## Search over biaxial strain in the (0001) plane for a target density in Cu6Pt (R-3m)

Goal: a density of 11.27 g/cm³ (within 0.02 g/cm³) for Cu6Pt (R-3m), reached by changing the biaxial strain in the (0001) plane. Calculations were done with r2SCAN in VASP 6.6.1. Runs were only possible at -3, -2, -1 and 0 %.

A first run was made at 0 % and gave 11.14 g/cm³. Because stretching a crystal usually lowers its density and the last result was too low, the next setting followed directly: -1 %. Its run gave 11.27 g/cm³. This was within the tolerance, so the search ended after two runs.